For SnS2 (P6_3mc), we seek the biaxial strain in the (0001) plane giving an electronic permittivity of 8.045, with a tolerance of 0.020, from PBE+D3(BJ) calculations carried out in the unnamed code. Calculations are available only at -1.6, -0.8, 0, +0.8 and +1.6 %.

The first run, at 0 %, gives 7.939.
This is below the target, and a single run does not show which way to move, so a second run is made at +1.6 %. It gives 8.162.
The linear estimate from the last two runs places the target near +0.76 %. We run at +0.8 %, the closest available setting, and obtain 8.035.
With this, the search for 8.045 is complete after three runs.

In order of execution, the runs are as follows.

| strain (%) | electronic relative permittivity |
|---|---|
| 0 | 7.939 |
| 1.6 | 8.162 |
| 0.8 | 8.035 |